### A screen of crystals of three elements for a chosen maximum zone-centre phonon frequency without LO shift

We search 13 crystals of three elements for one with a maximum zone-centre phonon frequency without LO shift of 200.0 cm⁻¹ to within 20.0 cm⁻¹, running PET-OMAD-S calculations in UPET 0.3.1 one candidate at a time.

From earlier calculations we already know the bulk modulus of each candidate:

```
candidate	bulk modulus (GPa)
In3SbAs2 (P3m1)	47
GaIn3P4 (P-43m)	67
W2Si3Ge (Amm2)	208
Zn2SeS (P3m1)	70
TiMo5N6 (C2/m)	331
Ga2InBi3 (P3m1)	38
NbWC (P3m1)	250
HgSiSb2 (R3m)	47
Ga2In3P5 (I-4m2)	70
LuAuSn (half-Heusler)	91
Al3GaSb4 (I-42m)	47
Hf5GeN8 (F-43m)	219
GaAlSb2 (Pmc2_1)	49
```

Earlier results give us a hint for crystals of three elements. Those whose bulk modulus is higher mostly have a maximum zone-centre phonon frequency without LO shift that is higher, so we pick candidates with that in mind.

For NbWC, the first candidate, we obtain 643.1 cm⁻¹. We need to come down, so we try a lower bulk modulus: Ga2InBi3 at 38 GPa, which gives 169.7 cm⁻¹. The last two results, joined by a straight line, call for a bulk modulus of about 52 GPa. We take GaAlSb2, the nearest remaining match at 49 GPa, and get 313.0 cm⁻¹. Since the result is above the target, we pick a crystal with a lower bulk modulus, namely In3SbAs2 (47 GPa). It gives 206.3 cm⁻¹. This is close enough, so the search ends with this crystal after four runs.